**Target maximum zone-centre phonon frequency without LO shift among crystals of space group I4_1/amd**

The search covers 10 crystals of space group I4_1/amd. Maximum zone-centre phonon frequency without LO shift is calculated successively with PBEsol in VASP 6.6.1 until a value within 20.0 cm⁻¹ of 906.8 cm⁻¹ is found.

The table lists the bulk modulus of every candidate, taken from earlier calculations.

```
candidate  bulk modulus (GPa)
LiYO2                   106.0
MgZnO2                  173.8
AuF                      26.3
LuTaO4                  149.9
Ge2Sn                    55.9
ScPO4                   166.9
GeO2                    182.4
ZrTiO4                  200.4
Si2Ge                    85.5
YVO4                    138.2
```

For crystals of space group I4_1/amd, earlier results indicate that the maximum zone-centre phonon frequency without LO shift is mostly higher where the bulk modulus is higher. Candidates are selected accordingly.

For MgZnO2, the first candidate, the calculation gives 492.9 cm⁻¹. Below target. A candidate with a higher bulk modulus is taken: ZrTiO4, bulk modulus = 200.4 GPa, giving 899.2 cm⁻¹. This crystal is the one that was looked for.